Which pressure yields a density of 6.18 g/cm³ (within 0.02 g/cm³) for Zn3As2 (Pn-3m)? We answer with PET-OMAD-S calculations in UPET. Only 0, 1.5, 3 and 6 GPa are available as settings for the runs.

We start at 0 GPa and obtain 5.76 g/cm³. The current result is too low. We use the fact that pressure raises the density and choose 3 GPa as the next setting. This run gives 6.00 g/cm³. The linear estimate from the last two runs points to about 5.2 GPa. We run at 6 GPa, the closest available setting, and obtain 6.19 g/cm³. That is close enough to the target 6.18 g/cm³, and the search ends. It takes three runs in total.